At which number of layers does the band gap of HfSe2 (CdI2 type) come to 0.46 eV, to within 0.01 eV? This question is addressed through LDA calculations carried out in Quantum ESPRESSO. The structures used here were relaxed beforehand with PBE+D3(BJ). It should be noted that results can be obtained only at 1, 2, 3 and 4 layers.

The initial run was made at 3 layers and produced 0.31 eV.

This value is too low, and a single run does not show in which direction to proceed. A second run was therefore made at 2 layers, giving 0.36 eV.

As the last step did not go far enough, though in the right direction, the next setting was 1 layer. It produced 0.46 eV.

The search is therefore complete, having required three runs in total.

All of the runs discussed in this section are collected below in chronological order.

| layers | band gap (eV) |
|---|---|
| 3 | 0.31 |
| 2 | 0.36 |
| 1 | 0.46 |